Finding the strain along [001] under uniaxial stress that gives MgS (rock salt) a target mean nearest-neighbour distance

I searched for the strain along [001] under uniaxial stress at which the mean nearest-neighbour distance of MgS (rock salt) comes to 2.590 Å, with a tolerance of 0.002 Å, running SevenNet-0 in SevenNet. My runs are limited to 0, +1, +2 and +3 %, with nothing in between.

First I tried +1 %. That gives 2.603 Å. That is too high, and one run doesn't tell me which way to go, so I made a second run at 0 %. It gives 2.612 Å.

Linearly, the last two runs point to about +2.4 %. I used +2 %, the nearest available setting, which comes out at 2.595 Å. The straight line through the last two results hits the target around +2.6 %. The closest setting is +3 %, and that gives 2.587 Å. Neither +2 % nor +3 % is within the tolerance, although 2.590 Å lies between their results and there is no setting in between. +3 % is the closest, giving 2.587 Å. Linear interpolation gives about +2.6 % for the target.

To sum up, here is each run in the sequence I carried them out:

\begin{tabular}{lr}
\hline
strain (\%) & mean nearest-neighbour distance (Å) \\
\hline
1 & 2.603 \\
0 & 2.612 \\
2 & 2.595 \\
3 & 2.587 \\
\hline
\end{tabular}